**Finding the pressure at which Ge2SeS (Pmn2_1) reaches a target minimum direct gap**

At which pressure does the minimum direct gap of Ge2SeS (Pmn2_1) reach 1.07 eV, within 0.01 eV? We answer this with rVV10 calculations in the unnamed code. The available settings are 0, 1.5, 3 and 4.5 GPa. Runs at any other setting are not possible.

The first setting is 3 GPa. It gives 1.04 eV. The result is too low, and one run cannot tell us which way to move. At 0 GPa we get 1.14 eV. Fit a straight line to the last two points. It predicts the target at about 2.1 GPa. So we try 1.5 GPa, which gives 1.08 eV. This meets the target. The search is over after three runs.